For CaSnB2O6 (R-3), which pressure gives a minimum direct gap of 6.12 eV? A result within 0.03 eV counts. We find out with HSE06@PBE in GPAW. We did not relax the structures with the same method. That step was done with PBEsol. Keep the available settings in mind. They are 0, 3, 6 and 12 GPa, and nothing in between.

The first try is at 6 GPa, and it gives 6.48 eV. This is above the target. One point alone shows no direction, so we add a run at 12 GPa. It gives 6.78 eV. A straight line through the last two points meets the target at roughly -1.2 GPa. So we try 0 GPa next. The result is 6.14 eV. This is close enough to the target of 6.12 eV, and we stop after three runs.